For TiO2 (I4_1/amd), the question is which thickness of a film with (110) faces yields an electron affinity of 3.92 eV, within 0.02 eV. The answer is sought through RPBE calculations performed with Quantum ESPRESSO 7.5. All calculations start from geometries previously relaxed with PBEsol. The admissible settings are limited to 4, 6.7, 9.3 and 12 Å.

Starting at 9.3 Å, the value obtained is 4.24 eV.

This is too high. As a single run does not show which direction to take, a second run is made at 6.7 Å. It gives 4.09 eV.

Because the previous step fell short, the search proceeds further, to 4 Å. The value obtained is 3.93 eV.

The target is thereby reached within the tolerance, which ends the search after a total of three runs.